The strain along [0001] under uniaxial stress is varied until the minimum optical phonon frequency of LiVO2 (R-3m) equals 317.9 cm⁻¹ to within 0.6 cm⁻¹. Each run is a calculation with PBEsol in SIESTA. The set of admissible settings is restricted to -3, -2, -1 and 0 %.

An initial calculation at 0 % yields 301.3 cm⁻¹. With the first run placed at the limit of the range and its value below the target, the choice of direction is fixed. The workflow proceeds to -2 %, for which the result is 318.2 cm⁻¹. At -2 %, the value of 318.2 cm⁻¹ is sufficiently close to 317.9 cm⁻¹. In total, two runs were needed. Interpolation between the calculated points places the exact value of 317.9 cm⁻¹ at approximately -1.96 %.